### Finding the pressure at which Si2GeN4 (R3m) reaches a chosen volume per atom

The aim here is a volume per atom of 8.74 Å³ for Si2GeN4 (R3m), accurate to 0.02 Å³, and the setting to vary is the pressure. All runs use TPSS in VASP. We should keep in mind that runs can only be made at the following settings: 0, 4, 8 and 16 GPa.

A first run at 16 GPa yields 8.43 Å³.

The value so far is too low. Since pressure lowers the volume per atom, the next setting should lie on the side this indicates, and so we take 4 GPa, which gives 8.75 Å³.

That lies within the tolerance of the target, so the search ends here.